For Sc4InN5 (R-3m), the biaxial strain in the (0001) plane is varied until the mean nearest-neighbour distance comes to 2.2149 Å within 0.0020 Å, with each run calculated by LDA in VASP 6.6.1. At present, the calculations can be carried out at -2, -1, 0, +1 and +2 % only.

A first run at 0 % comes out at 2.2260 Å. So far the result is too high. It is known that stretching a crystal usually moves its atoms apart. Following this, the search moves to -2 % and obtains 2.2043 Å. Next, -1 % is chosen as the setting nearest to -1.0 %, where a straight line through the last two runs meets the target. It gives 2.2151 Å. Being within the tolerance, this result concludes the search.

In the table that follows, each run described so far is listed in the order in which it was made.

```
strain (%)  mean nearest-neighbour distance (Å)
0                                        2.2260
-2                                       2.2043
-1                                       2.2151
```